### Strain along [11-20] under uniaxial stress needed for the target Fermi velocity of Ti (hcp)

The task is to find the strain along [11-20] under uniaxial stress giving Ti (hcp) a Fermi velocity of 3.134 ×10⁵ m/s, to within 0.010 ×10⁵ m/s. Runs are done with r2SCAN in VASP 6.6.1. All calculations use structures relaxed with PBEsol. Only the settings 0, +1.5, +3 and +4.5 % are available for runs.

The first result, at +4.5 %, is 3.030 ×10⁵ m/s.

Result of the first run: too low, at the end of the range of settings. The search therefore continues on the one remaining side, with +1.5 %, which gives 3.228 ×10⁵ m/s.

The last two runs, joined by a straight line, point to about +2.9 %. The nearest setting available is +3 %, which gives 3.139 ×10⁵ m/s.

That lies within tolerance of the target of 3.134 ×10⁵ m/s. The search ends after three runs.